The task is to find which of 12 crystals of three elements has a net spin moment per atom of 0.934 μB, within 0.040 μB. The net spin moment per atom is computed with PBE in GPAW, one candidate at a time. The structures used here were first relaxed with PBEsol. The tabulated values were then calculated on those fixed structures. From earlier calculations, the density of states near the Fermi level of each candidate is already known:

| candidate | structure | DOS within 0.2 eV of the Fermi level (states/eV per atom) |
|---|---|---|
| Cr2BiSb3 | Pm | 0.583 |
| Ti3InO6 | R3 | 0.510 |
| Mn3Co3Sn2 | P-4m2 | 1.150 |
| HfCrN2 | P3m1 | 0.534 |
| MnFePd6 | Fm-3m | 0.765 |
| CrAlCo2 | Heusler | 0.910 |
| FeCoB | Ima2 | 0.711 |
| Mn3Fe3Sn2 | P-6m2 | 0.742 |
| Al2CoAg | P4/mmm | 0.319 |
| MnCoAs | Pmm2 | 0.623 |
| MnBe2Co | Heusler | 0.396 |
| MnCuAs | Pmm2 | 0.630 |

Earlier results for crystals of three elements show that those with a higher density of states near the Fermi level mostly have a larger net spin moment per atom. We use this to guide the choice of the next candidate. First up is HfCrN2, with a calculated net spin moment per atom of 0.535 μB. Too low. We move to a crystal with a higher density of states near the Fermi level, namely MnFePd6 (0.765 states/eV per atom), which gives 1.117 μB. The last two results, joined by a straight line, indicate a density of states near the Fermi level of about 0.692 states/eV per atom. The next candidate is therefore FeCoB, whose density of states near the Fermi level of 0.711 states/eV per atom is closest, and the calculation gives 0.961 μB. This crystal falls within the tolerance of the target, so the search ends with it.